Which strain along [0001] under uniaxial stress gives ScAlO3 (R3c) a band gap of 4.66 eV, within 0.01 eV, is determined here by calculations with revPBE in GPAW 26.7.0. The structures used here had been relaxed beforehand with PBEsol. Runs could be performed at -3.6, -2.4, -1.2 and 0 % and at no other settings.

To begin with, a run at 0 % gives 4.79 eV. With the first run placed at the extreme end of the range and its result too high, the search could only move in one direction. -1.2 % was therefore tried next, giving 4.73 eV.

A straight line through the last two runs reaches the target at about -2.6 %. The nearest available setting is -2.4 %, which gives 4.67 eV. That result is within the tolerance, and no further runs were needed.

In the table that follows, the runs discussed above are given in chronological order.

| strain (%) | band gap (eV) |
|---|---|
| 0 | 4.79 |
| -1.2 | 4.73 |
| -2.4 | 4.67 |